Finding a crystal with a given maximum atomic spin moment among crystals with the Heusler structure

The task is to find, among 10 crystals with the Heusler structure, one with a maximum atomic spin moment of 1.14 μB, within 0.10 μB. Candidates are calculated one after another with LDA in FLEUR. Before these calculations, all structures were relaxed with a different method, PBEsol. The table below gives the density of states near the Fermi level for each candidate, taken from earlier calculations.

```json
[
  {"candidate": "CrAlCo2", "DOS within 0.2 eV of the Fermi level (states/eV per atom)": 1.1},
  {"candidate": "MnCu2Sb", "DOS within 0.2 eV of the Fermi level (states/eV per atom)": 0.5},
  {"candidate": "CrAlFe2", "DOS within 0.2 eV of the Fermi level (states/eV per atom)": 1.4},
  {"candidate": "MnPt2Sb", "DOS within 0.2 eV of the Fermi level (states/eV per atom)": 0.6},
  {"candidate": "MnCo2Si", "DOS within 0.2 eV of the Fermi level (states/eV per atom)": 0.4},
  {"candidate": "VGaPt2", "DOS within 0.2 eV of the Fermi level (states/eV per atom)": 1.2},
  {"candidate": "Mn2CrAl", "DOS within 0.2 eV of the Fermi level (states/eV per atom)": 0.8},
  {"candidate": "Fe2RuPb", "DOS within 0.2 eV of the Fermi level (states/eV per atom)": 1.3},
  {"candidate": "CoNi2Si", "DOS within 0.2 eV of the Fermi level (states/eV per atom)": 1.3},
  {"candidate": "MnAg2Si", "DOS within 0.2 eV of the Fermi level (states/eV per atom)": 0.4}
]
```

We can use a trend from earlier results for crystals with the Heusler structure: those with a higher density of states near the Fermi level mostly show a smaller maximum atomic spin moment.

MnPt2Sb is the first candidate. Its result is 3.68 μB. Since the result is above the target, the next candidate should have a higher density of states near the Fermi level. We choose CrAlFe2 (1.4 states/eV per atom), which gives 0.00 μB. A linear estimate from the last two results places the target near a density of states near the Fermi level of 1.2 states/eV per atom. The nearest remaining candidate is VGaPt2 (1.2 states/eV per atom), which yields 1.14 μB. This crystal therefore meets the target of 1.14 μB, and the search is complete.